In this example we ask which of 10 crystals that contain rubidium has a maximum zone-centre phonon frequency without LO shift of 261 cm⁻¹, within 30 cm⁻¹. The maximum zone-centre phonon frequency without LO shift is calculated for one candidate at a time, using SevenNet-l3i5 in SevenNet. We start from earlier calculations, which provide the volume per atom of each candidate. The following table summarizes them.

\begin{tabular}{lr}
\hline
candidate & volume per atom (Å³) \\
\hline
RbLiTa2O6 (R3m) & 13.185 \\
RbNbSe3 (Amm2) & 28.613 \\
RbO (Immm) & 23.363 \\
RbAgSe (half-Heusler) & 31.799 \\
RbKCd2F6 (Fm-3m) & 18.051 \\
RbLaSn2O6 (P4/mmm) & 14.030 \\
RbMg2BO3F2 (R32) & 18.074 \\
Rb3As5O9 (P31m) & 22.043 \\
RbLaTi2S6 (P4/mmm) & 22.183 \\
CsRbGeF6 (P3m1) & 18.896 \\
\hline
\end{tabular}

Among crystals that contain rubidium, a larger volume per atom has mostly gone together with a lower maximum zone-centre phonon frequency without LO shift in earlier results. This helps us decide which candidate to try next.

For the first run we choose RbLiTa2O6, and obtain 901 cm⁻¹. This is too high, so we next choose a crystal with a larger volume per atom: RbO, whose volume per atom is 23.363 Å³. It gives 740 cm⁻¹. The result exceeds the target. Following the rule of thumb, we move to a larger volume per atom and calculate RbAgSe, whose volume per atom is 31.799 Å³. The result is 135 cm⁻¹. From a straight line through the last two results we estimate a volume per atom of about 30.042 Å³. The best match among the remaining crystals is RbNbSe3 (28.613 Å³), for which we find 264 cm⁻¹. Since the value lies within the tolerance, this is the crystal we set out to find. In total the search required four runs.